Using r2SCAN in the unnamed code, we calculate the width of the top valence band of Mg2Si (Fm-3m) at several settings of the pressure, looking for the one that gives 3.18 eV within 0.02 eV. Runs are available at 0, 3, 4.5 and 15 GPa and at no other settings.

A first calculation at 4.5 GPa yields 2.90 eV.
This falls short of the target. To find out which way to move, we make a second run at 3 GPa, which gives 2.85 eV.
Drawing a straight line through the last two results, we expect the target near 12.9 GPa. We run at 15 GPa, the closest setting we can use, and get 3.18 eV.
That is within the tolerance, and no further runs are needed.